### Progress on finding the pressure that gives Sn (I4_1/amd) the wanted c-axis product of resistivity and mean free path

Using PBEsol in VASP 6.6.1, we searched for the pressure that brings the c-axis product of resistivity and mean free path of Sn (I4_1/amd) to 8.90 ×10⁻¹⁶ Ω m², with a tolerance of 0.02 ×10⁻¹⁶ Ω m². Only the settings 0, 1, 2 and 3 GPa were available for runs, and no values between them have been computed.

The first run, at 0 GPa, gave 9.25 ×10⁻¹⁶ Ω m². Since the first result was too high and had come from a setting at the edge of the range, every remaining candidate lay on a single side of it. The search moved to 1 GPa, and this run gave 9.10 ×10⁻¹⁶ Ω m². Drawing a straight line through the two most recent results puts the target near 2.3 GPa. We therefore chose 2 GPa, which is as close as the settings allow, and found 8.96 ×10⁻¹⁶ Ω m². The value moved toward the target but did not reach it, so we pushed on to 3 GPa and obtained 8.89 ×10⁻¹⁶ Ω m². This brought the search to an end after four runs: the setting 3 GPa gives 8.89 ×10⁻¹⁶ Ω m², as close to 8.90 ×10⁻¹⁶ Ω m² as required. By interpolation between the runs, exactly 8.90 ×10⁻¹⁶ Ω m² corresponds to a setting of about 2.86 GPa.